# Which of the crystals that contain aluminium has the minimum direct gap I need

Among 14 crystals that contain aluminium, I wanted one with a minimum direct gap of 2.316 eV, to within 0.200 eV. The minimum direct gap was calculated with HSEsol in VASP 6.6.1 for one candidate at a time. All structures come from an earlier relaxation with PBE+D3(BJ). I had the mean atomic mass for every candidate beforehand. Here it is:

| candidate | structure | mean atomic mass (u) |
|---|---|---|
| AlB5N6 | P-6m2 | 13.8 |
| AlInSe3 | Cm | 75.7 |
| Al2TeSe | R3m | 65.1 |
| AlIn2B3N6 | P-6 | 31.1 |
| AlBN2 | P3m1 | 16.5 |
| AlGa2InSe4 | P3m1 | 74.6 |
| AlBP2 | P-6m2 | 24.9 |
| Al4Te2SeS | P3m1 | 59.3 |
| Al2PBrCl2 | P2/m | 39.3 |
| ScAlO3 | P3m1 | 24.0 |
| AlBiS3 | P3m1 | 66.4 |
| MgAl2H8 | P-3m1 | 7.8 |
| AlGa2B3N6 | P-6 | 23.6 |
| AlGa2InTe4 | P3m1 | 99.0 |

Among crystals that contain aluminium, a higher mean atomic mass has mostly gone with a smaller minimum direct gap in earlier results, so I let that guide which candidate to try.

First candidate: AlGa2InTe4, with 1.148 eV.

That is too low, so next is a crystal with a lower mean atomic mass: AlInSe3, with 75.7 u. It gives 2.008 eV.

The linear estimate from the last two points gives a mean atomic mass of about 67.4 u. Of the remaining crystals, AlBiS3 comes closest at 66.4 u, with 2.315 eV.

This crystal fits the target within the tolerance, and I stopped the search after three runs.